**Search over biaxial strain in the (0001) plane for a target band gap of ZnBeTeSe (P3m1)**

Wanted is the biaxial strain in the (0001) plane at which the band gap of ZnBeTeSe (P3m1) comes to 1.66 eV, give or take 0.04 eV. The answer comes from calculations with GLLB-SC in GPAW. The structures were relaxed with PBEsol before these calculations. Runs are possible only at -3, -1.5, 0, +1.5 and +3 %.

The first run is at −1.5 % and gives 2.00 eV. The value is above the target. With one point the direction is unknown. A second run at +1.5 % gives 2.44 eV. A linear estimate from the last two runs puts the target at about −3.8 %. The closest setting on offer is −3 %. It gives 1.64 eV. This is within the tolerance of the target. The search ends with three runs in total.

All runs are listed below in the order they were made.

| strain (%) | band gap (eV) |
|---|---|
| −1.5 | 2.00 |
| 1.5 | 2.44 |
| −3 | 1.64 |